Question: which of 14 crystals that contain iron reaches a volume per atom of 14.4 Å³, within 0.4 Å³? Candidates are taken one by one and calculated with PBE+U in VASP.

Each candidate's mean atomic mass is known beforehand:

```
candidate    structure  mean atomic mass (u)
Sc2Fe4O9        P2_1/c                  30.5
Sr4Fe6TeO16       Fmm2                  39.6
Sr6FeIr2O12       C2/m                  55.1
V4FeCoO8         I-4m2                  31.9
Fe4Sn2O9F2        C2/m                  37.8
Mn2FeP2O8       P2_1/c                  27.4
Fe5AgF12          Cmmm                  34.2
LiFe2PbF9         C2/c                  38.2
Rb2ZnFe3F12       C2/m                  35.1
EuGa2Fe9      I4_1/amd                  66.2
CaNb2Fe2O9      Cmc2_1                  34.4
Gd3Fe3Pb4        I-43d                 146.8
Li6FeO4             P1                  14.7
Cs2Fe2Sb2O7      P-3m1                  56.4
```

In previous results for crystals that contain iron, the volume per atom is mostly larger when the mean atomic mass is higher. That trend guides which candidate to try.

For V4FeCoO8, the first candidate, the result is 11.3 Å³.

Since the value lies below the target, we take Sr6FeIr2O12, whose mean atomic mass is higher at 55.1 u. Its result is 14.2 Å³.

Since this lies within the tolerance, the search ends with this crystal.